# Tuning YB2 (P6/mmm) to a chosen mean nearest-neighbour distance by varying the thickness of a film with (11-20) faces

For YB2 (P6/mmm), we look for the thickness of a film with (11-20) faces at which the mean nearest-neighbour distance comes to 1.9954 Å within 0.0030 Å. All runs use PBEsol and are done in GPAW 26.7.0. Runs can be done at 6.5, 8.2, 9.8 and 11.5 Å, but not at any setting in between or beyond.

At 9.8 Å, the first result is 2.0468 Å. We are above the target, and with only one run we cannot say which way to go. Trying 11.5 Å gives 2.0591 Å. Going this way did not help, so we try the other side at 8.2 Å and get 2.0345 Å. The change helped, just not enough, so we push on to 6.5 Å. The result there is 1.9960 Å. That falls close enough to 1.9954 Å, and the search is done.